Dependence of the change in volume per atom of Ir (hcp) on pressure

Calculations with MEAM in LAMMPS are used to find the pressure at which the change in volume per atom of Ir (hcp) is -1.376 %, within 0.200 %. The set of settings at which runs are possible is limited to 5, 10, 15 and 20 GPa.

The initial run is made at 15 GPa and yields -3.614 %. This is too low, and a single run does not show in which direction to move. A second run is therefore made at 20 GPa, giving -4.657 %.

A linear estimate from the last two runs gives about 4.3 GPa. Since 5 GPa is the nearest available setting, it is used next, yielding -1.298 %. With this result inside the tolerance, the search ends.